For SnSiO4 (C2), the minimum direct gap depends on the pressure. The aim is a minimum direct gap of 2.73 eV, within 0.20 eV. We calculate it with revTPSS in VASP 6.6.1. A prior relaxation with LDA provided the crystal structures. Runs are possible at 0, 1.5, 3 and 6 GPa, and at no other setting.

We begin at 0 GPa. The result is 3.39 eV. The value from the first run is too high. That run used the outermost setting, so nothing lies further in that direction. We therefore turn to 1.5 GPa, and obtain 3.30 eV. The last step went the right way, but not far enough. The next run is at 3 GPa, further on. It gives 3.16 eV. A straight line through the two latest results suggests about 7.6 GPa. Since 6 GPa is the nearest setting, we run there. It gives 2.31 eV. The target of 2.73 eV falls between the results of 3 GPa and 6 GPa, which are adjacent settings. Both miss the tolerance. We therefore report 6 GPa as the closest, with 2.31 eV. A linear estimate gives about 4.5 GPa for the target.